This search covers 9 crystals with the rock-salt structure. It looks for a band gap of 2.9 eV, within 0.2 eV. Each run is an HSE03 calculation in VASP for a single candidate. Structures were not relaxed in this step. They had been relaxed beforehand with PBEsol. For each candidate, the mean atomic mass is already known. It is given below.

```
candidate	mean atomic mass (u)
SrS	59.8
NaBr	51.4
CsH	67.0
ZnSe	72.2
SrTe	107.6
SrO	51.8
InSb	118.3
SrSe	83.3
PbS	119.6
```

Among crystals with the rock-salt structure, a higher mean atomic mass mostly goes with a smaller band gap. Earlier results show this. The search uses it as a guide.

First, SrTe is tried. Its band gap is 2.2 eV. The value lies below the target. So the next candidate should have a lower mean atomic mass. SrSe is chosen, at 83.3 u. Its result is 2.8 eV. Its value meets the target of 2.9 eV within the tolerance. The search stops with this crystal.